Goal: among 13 crystals that contain zinc, find one whose minimum direct gap is 2.23 eV within 0.08 eV. Method: LDA (VWN) calculations in FLEUR, one candidate after another. All structures had first been relaxed with PBEsol. The properties were then calculated with another method. The following table shows each candidate with its known mean atomic mass.

```
candidate     structure  mean atomic mass (u)
Zn2BeCd3S6         P3m1                  55.8
Zn2CdTeSe2         P3m1                  88.1
ZnSe        zinc blende                  72.2
Ca2ZnMoO6          I4/m                  33.7
ZnCdSnO4           Imma                  51.5
Zn3CdO4            P3m1                  46.6
ZnPbSe2            P3m1                 107.6
Sr2ZnMoO6          I4/m                  43.3
MgZn2Se3          I-4m2                  65.3
Zn6SeS5            P3m1                  52.6
Mg2ZnCdO4        P4/mmm                  36.3
Zn3CdS4           P-43m                  54.6
ZnO           rock salt                  40.7
```

Among crystals that contain zinc, a higher mean atomic mass mostly goes with a smaller minimum direct gap, as earlier results show. We use this to choose among the candidates. Starting with Zn2BeCd3S6, we obtain 1.28 eV. The result is below the target. The next choice is a crystal with a lower mean atomic mass: Ca2ZnMoO6, at 33.7 u. It gives 2.17 eV. No further crystals need to be checked, because this result is within the tolerance. This crystal is the one that was looked for.